**Finding the biaxial strain in the (010) plane that gives CdHg3O4 (Pm) a chosen density**

The question here is at which biaxial strain in the (010) plane the density of CdHg3O4 (Pm) reaches 11.06 g/cm³, to within 0.01 g/cm³. We answer it with LDA calculations in CP2K. Only the settings -2, -1, 0, +1 and +2 % are available for runs.

At 0 %, the first value obtained is 10.91 g/cm³. The value so far is too low. Since stretching a crystal usually lowers its density, the next run moves to -2 %, which gives 11.06 g/cm³. The result lies within the tolerance, which ends the search after two runs.